At what pressure does the lattice parameter a of K5LiSe3 (P-62m) reach 8.73 Å, within 0.02 Å? To be settled by PET-MAD-S 1.6 calculations in UPET. We are restricted to 0, 1, 2 and 3 GPa. Any other setting cannot be run.

At 3 GPa the result is 8.39 Å. The result is too low, and pressure usually shortens the lattice parameters. Moved to 1 GPa accordingly, which gives 8.59 Å. The last two runs, joined by a straight line, meet the target at roughly -0.4 GPa. Using 0 GPa, the nearest available, gives 8.73 Å. That meets the target of 8.73 Å within tolerance. No further runs needed.